The aim was a band gap of 0.43 eV for Sb2Te3 (Pnma), within 0.01 eV, by adjusting the strain along [001] under uniaxial stress. All runs were PBE+D3(BJ) calculations in GPAW 26.7.0. Bear in mind that the only settings available for runs are -2.4, -1.2, 0 and +2.4 %.

A first calculation at -1.2 % came out at 0.30 eV.

Since the result is below the target and one run says nothing about the direction, I ran a second calculation at +2.4 %, which came to 0.43 eV. That falls within the tolerance, so no further runs were needed.